At which biaxial strain in the (0001) plane does the static permittivity of ScZnInO4 (R3m) reach 14.30, within 0.06? I answer this with PBEsol calculations in VASP. You can choose among 0, +1, +2 and +3 %, since these are the settings at which runs can be done.

I start at +1 % and get 13.87.

I am below the target and do not yet know in which direction to go. At +3 % I get 14.73.

The linear estimate from the last two runs is about +2.0 %. I use +2 %, the nearest available setting, which gives 14.26.

Close enough: the search finishes here, after three runs in total.